Target: an effective electron mass of 0.089 mₑ, within 0.010 mₑ, among 8 crystals of space group P-43m. Each candidate is calculated separately with PBEsol in GPAW 26.7.0.

We already have the minimum direct gap for all candidates from earlier calculations:

```
candidate,minimum direct gap (eV)
AlB3As4,0.777
Sc2Hg3Sb4,0.617
Cd4TeSe3,0.424
SiC7,2.725
Zr4Co4Sb3As,1.333
Sr4Cl5F3,5.137
Rb4HfSe4,2.531
Al4As3P,1.229
```

Earlier results for crystals of space group P-43m show that those with a larger minimum direct gap mostly have a larger effective electron mass as well. That guides which candidate to try.

The first run is for Zr4Co4Sb3As: 1.847 mₑ. That's too high, so next is a crystal with a smaller minimum direct gap: Cd4TeSe3, at 0.424 eV. It gives 0.045 mₑ. A linear estimate from the two most recent results suggests a minimum direct gap of approximately 0.446 eV. The nearest remaining candidate is Sc2Hg3Sb4, with 0.617 eV, which yields 0.408 mₑ. Nothing found after three runs. The goal was 0.089 mₑ, and the results point to a minimum direct gap somewhere between 0.424 eV and 0.617 eV. No candidate left to try sits in that range. The nearest value came from Cd4TeSe3, with 0.045 mₑ.